Adjusting biaxial strain in the (0001) plane to reach a target band gap in WMoSe4 (P-6m2)

For WMoSe4 (P-6m2), the biaxial strain in the (0001) plane is varied until the band gap comes to 1.06 eV within 0.02 eV, with each run calculated by r2SCAN+D3(BJ) in VASP. At present, the calculations can be carried out at -1, 0, +1 and +2 % only.

Starting at 0 %, the calculation gives 1.01 eV. That is too low, and one run does not show which way to go, so a second run follows at +1 %. It gives 0.89 eV. That step went the wrong way, so the next run is at −1 %, on the other side. It gives 1.05 eV. This lies within the tolerance, so the search ends here.